## Finding the biaxial strain in the (010) plane that gives LuScTaNbO8 (P2) a set band gap

CP2K 2026.2 calculations with PBE guide the search. The target is a band gap of 3.47 eV for LuScTaNbO8 (P2), within 0.02 eV. We vary the biaxial strain in the (010) plane. Our data set gives results at 0, +1.5, +3 and +4.5 % only.

We start at 0 %. The result is 3.59 eV. The first run used a setting at one end of the range and gave a value that is too high. Only settings on one side remain. The next run therefore uses +1.5 %, which gives 3.47 eV. This meets the target of 3.47 eV. The search ends.